### Screening crystals that contain titanium for a chosen value of maximum zone-centre phonon frequency without LO shift

The question is which of 14 crystals that contain titanium reaches a maximum zone-centre phonon frequency without LO shift of 1377.88 cm⁻¹ within 20.00 cm⁻¹. Each candidate gets its own rev-vdW-DF2 calculation in VASP. Earlier calculations give the following volume per atom for the candidates:

| candidate | structure | volume per atom (Å³) |
|---|---|---|
| TiWTe3Se | P3m1 | 25.05 |
| TiPbCO | P3m1 | 16.34 |
| TiSe2 | CdI2 type | 21.40 |
| MgTiO3 | P4mm | 12.46 |
| TiAlPt2 | P4/mmm | 14.84 |
| TiN | rock salt | 9.46 |
| TiS2 | CdI2 type | 18.68 |
| TiH2 | I4/mmm | 7.10 |
| TiB2 | P6/mmm | 8.50 |
| Zr2TiVS8 | P-3m1 | 20.15 |
| TiSO | P3m1 | 15.22 |
| MgTiSe3 | P4mm | 28.49 |
| TiPtSe2S2 | Cm | 20.18 |
| TiSiC2 | P-6m2 | 11.44 |

Earlier results for crystals that contain titanium show that those with a larger volume per atom mostly have a lower maximum zone-centre phonon frequency without LO shift. I use this to guide the choice.

For TiWTe3Se, the first candidate, I get 298.79 cm⁻¹.

The value falls short, so the next candidate is TiH2, with the smaller volume per atom of 7.10 Å³. I get 1389.45 cm⁻¹.

So this is the one, found after two runs.